We look for a crystal among 9 films that contain scandium whose density of states near the Fermi level is 0.724 states/eV per atom, to within 0.020 states/eV per atom. Each candidate is calculated in turn with PBE, using GPAW 26.7.0.

Earlier calculations provide the mean nearest-neighbour distance for every candidate, as summarised below.

<table>
<tr><th>candidate</th><th>crystal structure</th><th>film</th><th>mean nearest-neighbour distance (Å)</th></tr>
<tr><td>LuSc(0001)</td><td>–</td><td>11 Å, Sc at the surface</td><td>3.235</td></tr>
<tr><td>ScHfRu2(110)</td><td>P4/mmm</td><td>6.8 Å</td><td>2.739</td></tr>
<tr><td>Sc3Ag4Au2(001)</td><td>–</td><td>14 Å, Au at the surface</td><td>2.873</td></tr>
<tr><td>ScBN2(100)</td><td>C2/m</td><td>10.1 Å</td><td>1.647</td></tr>
<tr><td>ScAg2(001)</td><td>–</td><td>14 Å, Ag at the surface</td><td>2.932</td></tr>
<tr><td>ScVGe4(110)</td><td>F222</td><td>4.4 Å</td><td>2.605</td></tr>
<tr><td>ScAlRu2(110)</td><td>–</td><td>9 Å, Al at the surface</td><td>2.639</td></tr>
<tr><td>ScAuGe(11-20)</td><td>P6_3mc</td><td>6.5 Å</td><td>2.687</td></tr>
<tr><td>ScVSi4(110)</td><td>F222</td><td>6.3 Å</td><td>2.465</td></tr>
</table>

For films that contain scandium, previous results indicate that the density of states near the Fermi level is mostly higher where the mean nearest-neighbour distance is larger. This trend is used to choose candidates.

1. Starting with ScAuGe(11-20), we obtain a density of states near the Fermi level of 0.505 states/eV per atom.
2. Since the value is too low, the next candidate is Sc3Ag4Au2(001), with a larger mean nearest-neighbour distance of 2.873 Å. Its result is 0.715 states/eV per atom.

This crystal is the one sought, and the search ends with two runs in total.